The target is a minimum direct gap of 3.73 eV, with a tolerance of 0.10 eV, and the candidates are 13 crystals that contain oxygen. Their minimum direct gap is calculated one by one with RPBE in Elk. The geometries were taken from an earlier relaxation with PBEsol.

The following table gives the mean atomic mass of each candidate, which is known beforehand.

```
candidate	structure	mean atomic mass (u)
BaTiO3	R3m	46.6
RbAlO2	Fd-3m	36.1
Bi2SeO2	I4/mmm	105.8
BeO	wurtzite	12.5
AlGaAg2O4	P-3m1	47.1
BaSnO3	cubic perovskite	60.8
RbYTeO	Pmm2	79.5
CsAlO2	Fd-3m	48.0
BaTiO3	cubic perovskite	46.6
KAlO2	Fd-3m	24.5
PbZrO3	P4mm	69.3
ScAuO2	P6_3/mmc	68.5
LaAlO3	cubic perovskite	42.8
```

Earlier results for crystals that contain oxygen indicate that a higher mean atomic mass mostly goes together with a smaller minimum direct gap. The choice of candidates was based on this.

Starting with ScAuO2, the calculated minimum direct gap is 2.04 eV.

Since the result lies below the target, the next candidate should have a lower mean atomic mass. This is BaTiO3 (R3m), with 46.6 u, and its calculation gives 2.74 eV.

The last two results define a straight line that reaches the target at a mean atomic mass of about 15.6 u. Of the candidates not yet calculated, BeO (12.5 u) is closest, and its result is 7.74 eV.

By a linear estimate from the last two runs, the target lies at a mean atomic mass of about 39.8 u. The calculation for the nearest remaining candidate, LaAlO3 with 42.8 u, gives 3.73 eV.

This crystal is therefore the one that was sought, found after four runs.